### The band gap of crystals of space group Pa-3 and a search for a target value

Using VASP with HSE06, the band gap is calculated for one candidate at a time, to find which of 9 crystals of space group Pa-3 has a value of 0.33 eV, within 0.06 eV. A separate method, PBE+D3(BJ), was used to relax the crystal structures before these calculations were made.

Each candidate's mean atomic mass is known in advance and appears in the table below.

```
candidate,mean atomic mass (u)
PtAs2,115.0
TiS2,37.3
SiS2,30.7
SiSe2,62.0
RuS2,55.1
ZrSe2,83.1
GeS2,45.6
HfSe2,112.1
ZnSe2,74.4
```

Among crystals of space group Pa-3, a higher mean atomic mass has mostly been found together with a larger band gap in earlier results, so this helped decide which candidate to try next.

1. For the first candidate, PtAs2, the calculated band gap is 0.69 eV.
2. The result lies above the target, so HfSe2 is tried next, as its mean atomic mass is lower (112.1 u). It gives 0.59 eV.
3. This is too high, so the next candidate has a lower mean atomic mass: ZrSe2, with 83.1 u. It gives 0.29 eV.

With this value inside the tolerance, this crystal is the one that was looked for.